The goal is a crystal with a mean nearest-neighbour distance of 2.14 Å. A deviation of up to 0.02 Å is accepted. There are 14 crystals that contain titanium to choose from. We calculate them one by one with rigid-ion Morse in LAMMPS.

The known mean atomic mass of the candidates is as follows.

```
candidate    structure  mean atomic mass (u)
TiSiO4           P-3m1                    23
Sr2CaTi3O9      P4/mmm                    34
Ti2Sn3O10         Cmmm                    41
Ca2TiSnO6         I4/m                    34
Ti2CoNiO6           R3                    31
Ba4Zr3TiO12     P4/mmm                    53
SrMgTi2O6        I-42m                    30
Mg2TiO4           Imma                    23
Ti2MnCoO6           R3                    31
TiGe4SnO12          C2                    36
Zr2TiGeO8          I-4                    36
Sr2TiSnO6       P4/mmm                    44
TiSiO4           P-6m2                    23
TiNiO3             R3c                    31
```

In earlier results for crystals that contain titanium, the mean atomic mass and the mean nearest-neighbour distance mostly rise together. A higher mean atomic mass thus points to a larger mean nearest-neighbour distance. This guides the choice.

1. The first candidate is TiSiO4 (P-3m1). Its mean nearest-neighbour distance comes out at 1.68 Å.
2. The value falls short of the target. A higher mean atomic mass is called for. Sr2TiSnO6 has 44 u and gives 2.14 Å.

The crystal matches the target within the tolerance. The search ends.